Here we search 9 crystals that contain cadmium for one with an effective hole mass of 0.330 mₑ, with a tolerance of 0.040 mₑ. Each step is a PBEsol calculation in VASP 6.6.1 for a single candidate. Here is the minimum direct gap for each candidate, as found in earlier calculations.

```
candidate   structure  minimum direct gap (eV)
ZnCdSeS          Pmm2                     0.90
Lu2CdSiO6         R-3                     3.64
Ga4CdSnO8       F-43m                     1.51
CdP2           I4_122                     1.51
Sc2Cd3O6          R3m                     0.94
MgCd5SeS5          Cm                     1.20
Cd4TeS3         P-43m                     0.63
GaCd2AgTe4      I-42m                     0.44
Zn2Cd4SeS5       P3m1                     0.64
```

When we look at earlier results for crystals that contain cadmium, a larger minimum direct gap tends to go with a larger effective hole mass. That gives us a sensible way to choose.

First up is Ga4CdSnO8, for which we obtain 1.128 mₑ. Too high. The next candidate should have a smaller minimum direct gap, so we take GaCd2AgTe4, at 0.44 eV, and get 0.129 mₑ. A linear estimate from the last two results suggests a minimum direct gap of about 0.66 eV. Among the crystals still left, Zn2Cd4SeS5 is nearest, at 0.64 eV. Its result is 0.332 mₑ. We are now close enough to the target of 0.330 mₑ, and this crystal is the one we wanted.